# Finding the right share of Ni replaced by Ir for a chosen volume per atom in NiSi2 (fluorite)

At which share of Ni replaced by Ir does the volume per atom of NiSi2 (fluorite) reach 15.23 Å³, to within 0.10 Å³? Calculations with PBEsol in VASP 6.6.1 can answer that. Here the choice is restricted: a run can be set up at 0, 25, 50, 75 and 100 %, but nowhere else.

Starting at 50 %, the calculation gives 14.13 Å³. Too low, then. To learn which way the value moves, a second calculation at 75 % follows, and it yields 14.67 Å³. The direction was right but the distance was not, so 100 % comes next, with a result of 15.23 Å³. That meets the target within the tolerance, so no further runs are needed.